# Matching a target density among crystals that contain arsenic

Which of 9 crystals that contain arsenic has a density of 4.93 g/cm³, within 0.10 g/cm³? The density is calculated with PBEsol in the unnamed code, one candidate at a time. Each candidate's mean atomic mass is already available. Here they are.

<table>
<tr><th>candidate</th><th>structure</th><th>mean atomic mass (u)</th></tr>
<tr><td>Al5GaAs3P3</td><td>P3m1</td><td>44</td></tr>
<tr><td>Al4SbAs2P</td><td>Cm</td><td>51</td></tr>
<tr><td>Ta5Sb2As2</td><td>C2/m</td><td>144</td></tr>
<tr><td>Li6AsPO8</td><td>Pm</td><td>17</td></tr>
<tr><td>Li3Ag3SbAs</td><td>P3m1</td><td>68</td></tr>
<tr><td>AlGa2As2N</td><td>P3m1</td><td>55</td></tr>
<tr><td>InAs</td><td>Immm</td><td>95</td></tr>
<tr><td>In5As4P</td><td>Cm</td><td>90</td></tr>
<tr><td>Cs4Ca4SbAs2P</td><td>I4mm</td><td>83</td></tr>
</table>

In earlier results for crystals that contain arsenic, a higher density mostly came with a higher mean atomic mass, so the mean atomic mass serves as a guide.

1. The search opens with Al4SbAs2P, and the result is 3.60 g/cm³.
2. That is too low, so a crystal with a higher mean atomic mass is next: Li3Ag3SbAs, whose mean atomic mass is 68 u. It gives 6.11 g/cm³.
3. Using a linear estimate, a mean atomic mass of about 60 u should hit the target. The best match left is AlGa2As2N, with 55 u, and its result is 4.91 g/cm³.

That is a match, which ends the search after three runs.